The aim of this search is the pressure that brings the mean nearest-neighbour distance of Y2HfTiO7 (Cm) to 1.9665 Å within 0.0009 Å. All runs use r2SCAN in the unnamed code. I have set up calculations at 0, 2.5, 5 and 10 GPa only. Settings between these values are not possible.

My first calculation was at 0 GPa. The result is 1.9851 Å. The value so far was too high. Since pressure usually brings the atoms closer together, I moved to 5 GPa, on the side this points to, and obtained 1.9767 Å.

On a linear estimate through the last two runs, the target lies at about 11.1 GPa. I used 10 GPa, the nearest available, and obtained 1.9663 Å. That is close enough to the target of 1.9665 Å, and the search ends here.